We seek, among 12 crystals of space group Pm, a crystal with a formation energy of -2.74 eV/atom. A deviation of 0.10 eV/atom is accepted. Each candidate is calculated separately with PBEsol, using Quantum ESPRESSO.

Earlier calculations give the volume per atom for every candidate. The following table lists them.

| candidate | volume per atom (Å³) |
|---|---|
| Mg4TeSe2S | 26.7 |
| ZnHgSeSO8 | 12.5 |
| MgBe3O4 | 8.0 |
| MgZnCd2As2I2 | 31.3 |
| AlGa2InAs2P2 | 22.7 |
| ScZnAlSnN4 | 12.8 |
| Al2In2SbAs3 | 26.8 |
| Ta3VO10 | 13.3 |
| Cd2HgTe3 | 34.5 |
| AlInPBr | 24.7 |
| Ti3IrSi4 | 14.1 |
| Al3P2N | 16.4 |

For crystals of space group Pm, earlier results indicate that the volume per atom and the formation energy tend to rise together. This informs which candidate to try. A first calculation, for Cd2HgTe3, gives a formation energy of -0.28 eV/atom. Too high. We move to a smaller volume per atom and select ZnHgSeSO8, with 12.5 Å³. There the value is -1.02 eV/atom. This is too high. The next candidate should have a smaller volume per atom. We take MgBe3O4, with a volume per atom of 8.0 Å³. It gives -2.68 eV/atom. This crystal meets the requirement, and the search ends.